Setting the volume per atom of HfTiPb2O6 (Fm-3m) by varying the strain along [110] under uniaxial stress

Calculations with PBEsol in GPAW are used to find the strain along [110] under uniaxial stress at which the volume per atom of HfTiPb2O6 (Fm-3m) equals 12.92 Å³ within 0.01 Å³. The choice is limited to -2.4, -1.2, 0, +1.2 and +2.4 %, since calculations are possible at these settings and at no others.

The first run, at 0 %, gives 13.00 Å³.

It is known that stretching a crystal usually gives it more volume. Because the current value is too high, the next run used −2.4 % and obtained 12.93 Å³.

This is within the tolerance. The search is complete after two runs.